Screening crystals that contain nickel for a target Young's modulus

Among 13 crystals that contain nickel, which one has a Young's modulus of 177.82 GPa to within 2.00 GPa? I find out by calculating candidates one by one with EAM, in LAMMPS 22 Jul 2025. The following table collects the volumes per atom of the candidates, taken from earlier calculations.

| candidate | structure | volume per atom (Å³) |
|---|---|---|
| Co2NiPt | Amm2 | 11.63 |
| Fe2CoNi2Pt3 | Fmm2 | 11.95 |
| Ni9PdPt2 | Cmmm | 11.62 |
| Fe2Ni3Pt3 | P-4m2 | 12.17 |
| Ni3Cu4 | I4/mmm | 11.55 |
| Fe3Co2Ni | P-3m1 | 11.42 |
| CoNi3Pd2 | C2 | 12.53 |
| Co10NiCu | P3m1 | 11.17 |
| Fe2Co3Ni3 | Pmc2_1 | 11.18 |
| Fe5Co4Ni | R-3m | 11.40 |
| Fe2CoNi3Pd2 | C2/m | 12.33 |
| Fe2CoNi2 | R-3m | 11.17 |
| Fe3CoNi4Pd4 | Pmm2 | 12.63 |

Earlier results for crystals that contain nickel show that those with a larger volume per atom mostly have a lower Young's modulus, and I use this to guide the choice.

The first candidate is Fe2Ni3Pt3, and its Young's modulus comes out as 145.92 GPa. The value falls short of the target. Next comes Fe2Co3Ni3, with a smaller volume per atom of 11.18 Å³, and it gives 161.40 GPa. The result stays under the target, so the next candidate should have a smaller volume per atom. For Co10NiCu, with 11.17 Å³, I get 177.61 GPa. This crystal fits 177.82 GPa, and it ends the search after three runs.